Looking through crystals of space group P4/mmm for a crystal of the right Fermi velocity

Among 11 crystals of space group P4/mmm, the goal is a Fermi velocity of 7.7 ×10⁵ m/s, within 0.3 ×10⁵ m/s. Candidates are calculated individually with optB88-vdW using SIESTA. Earlier calculations give the volume per atom for every candidate, listed below.

| candidate | volume per atom (Å³) |
|---|---|
| MnGa | 13.5 |
| NaSb | 26.6 |
| NaAs | 20.8 |
| FeNi | 11.2 |
| MnCo2Ni | 10.8 |
| PtRh | 15.0 |
| Co2NiCu | 11.2 |
| FeCo2Ni | 11.0 |
| Zr2SN | 15.2 |
| FePt | 14.1 |
| InSb | 29.3 |

Among crystals of space group P4/mmm, the earlier results show a trend: a larger volume per atom mostly comes with a higher Fermi velocity. This tells us where to look.

For the first calculation I took PtRh. The result is 3.7 ×10⁵ m/s.

Too low, so the next choice is NaAs, whose volume per atom is larger at 20.8 Å³. The result is 10.3 ×10⁵ m/s.

Since the result is too high, I moved to a crystal with a smaller volume per atom, namely Zr2SN (15.2 Å³), which gives 7.8 ×10⁵ m/s.

With this result the crystal counts as a match for 7.7 ×10⁵ m/s, and no further candidates need to be checked.